At which biaxial strain in the (0001) plane does RbFeCl3 (P6_3/mmc) have a mean nearest-neighbour distance of 2.681 Å, to within 0.002 Å? We address this with MACE-MPA-0 calculations in MACE. The set of possible settings was limited to -2, -1, 0, +1 and +2 %.

We begin at -1 %. The result is 2.690 Å.

The result so far is too high. It is known that stretching a crystal usually moves its atoms apart. The next run therefore uses -2 %. It gives 2.681 Å.

The result is within the tolerance. No further runs are needed.